Our question is at what biaxial strain in the (001) plane the volume per atom of LaMg7 (P4/mmm) reaches 25.39 Å³, allowing a tolerance of 0.01 Å³. To answer it, we run calculations with SevenNet-l3i5 in SevenNet 0.13.0. Only -2, -1, 0, +1 and +2 % are available as settings for the runs, and any answer must be chosen from among them.

Our first calculation, at 0 %, yields 25.47 Å³. Because the current value is too high, we need to push it the other way. Here a basic physical fact helps: stretching a crystal usually gives it more volume. Following it, we choose -1 % and obtain 25.43 Å³. From a linear estimate based on the latest two runs, the target should be reached at about -2.0 %. We choose -2 % as the nearest setting and obtain 25.37 Å³. Here the search ends without a match. The settings -2 % and -1 % sit next to each other, and the target 25.39 Å³ falls between their results, but both miss it by more than the tolerance allows. The nearest is -2 %, which gives 25.37 Å³, and drawing a straight line between the two results suggests the target would be met at about -1.7 %.